My aim was a crystal with an effective electron mass of 0.51 mₑ, within 0.04 mₑ, chosen from 12 crystals of space group P-4m2 that contain oxygen. I calculated each candidate's effective electron mass in turn with PBE in Quantum ESPRESSO. I started from earlier calculations, which provide the band gap of every candidate, as listed below.

<table>
<tr><th>candidate</th><th>band gap (eV)</th></tr>
<tr><td>Y2TaNbO8</td><td>1.90</td></tr>
<tr><td>ZrHf2SiO8</td><td>1.76</td></tr>
<tr><td>Zr2HfSiO8</td><td>1.69</td></tr>
<tr><td>ZrHfO4</td><td>4.28</td></tr>
<tr><td>ZrGe3O8</td><td>2.20</td></tr>
<tr><td>ZrTi3O8</td><td>2.08</td></tr>
<tr><td>Nb2AsPO10</td><td>3.26</td></tr>
<tr><td>Zr2HfTiO8</td><td>2.31</td></tr>
<tr><td>LaTaO4</td><td>2.08</td></tr>
<tr><td>HfSnO4</td><td>1.77</td></tr>
<tr><td>ZrHf2TiO8</td><td>2.31</td></tr>
<tr><td>ZrHf2GeO8</td><td>1.07</td></tr>
</table>

To pick the next candidate, I leaned on a pattern seen in earlier results for crystals of space group P-4m2 that contain oxygen: where the band gap is larger, the effective electron mass is mostly larger as well.

I started with ZrHf2TiO8, which gives 1.33 mₑ.

The value is too high, so the next candidate has a smaller band gap: ZrHf2GeO8, at 1.07 eV, giving 0.36 mₑ.

That is too low, so next comes a crystal with a larger band gap: Zr2HfSiO8, with 1.69 eV. It gives 0.41 mₑ.

The value is too low, so the next candidate has a larger band gap: Y2TaNbO8, at 1.90 eV, giving 0.50 mₑ.

This is the crystal I was looking for, and the search ends after four runs.